Screening crystals that contain sulfur by minimum direct gap

Which of 15 crystals that contain sulfur has a minimum direct gap of 3.7 eV, within 0.1 eV? We calculate the minimum direct gap for one candidate at a time with PBE0@PBE in GPAW 26.7.0. Structure relaxation was done separately, with PBEsol, before these runs. The mean atomic mass of every candidate is already known and is listed below.

| candidate | structure | mean atomic mass (u) |
|---|---|---|
| Zn2Cd2SeS3 | P3m1 | 66.3 |
| MgZn4S5 | I-4 | 44.6 |
| Cd2SeS | R3m | 84.0 |
| Mg2ZnHgS4 | Cm | 55.4 |
| Pb4TeS3 | Cm | 131.6 |
| K2Hg3Pb2S8 | C2 | 90.1 |
| CaCdS2O8 | Amm2 | 28.7 |
| Mg2SeS | P3m1 | 39.9 |
| GeS2 | I-42d | 45.6 |
| MgZn2CdS4 | Pm | 49.5 |
| Zn4SeS3 | Cm | 54.6 |
| Mg2SeS | P-4m2 | 39.9 |
| ZnHgSeS | R3m | 94.3 |
| SICl | R-3 | 64.8 |
| Al2GaInS6 | R3 | 43.1 |

Among crystals that contain sulfur, a higher mean atomic mass has mostly gone with a smaller minimum direct gap in earlier results. The search uses this to choose candidates.

Starting with Cd2SeS, we get 2.2 eV. The value is too low. MgZn2CdS4, with a lower mean atomic mass of 49.5 u, comes next and gives 3.9 eV. Drawing a straight line through the last two results gives a mean atomic mass of about 53.6 u for the target. Next, then, is Zn4SeS3 (54.6 u), with 3.7 eV. This is the crystal the search was looking for.